## Finding the pressure that gives AlGaBN3 (Cm) the wanted density

Question: at which pressure does AlGaBN3 (Cm) reach a density of 4.552 g/cm³, to within 0.020 g/cm³? The answer comes from r2SCAN+D3(BJ) calculations run in VASP. We only have calculations at 0, 4, 8 and 16 GPa, so those are the settings to choose from.

We start at 16 GPa, which gives 4.828 g/cm³. So far the result is too high. We know that pressure raises the density, so the search moves to 8 GPa. That run gives 4.652 g/cm³. A linear estimate from the last two runs points to about 3.5 GPa. We use 4 GPa, the closest setting available, and get 4.562 g/cm³. That is within the tolerance, so the search stops here.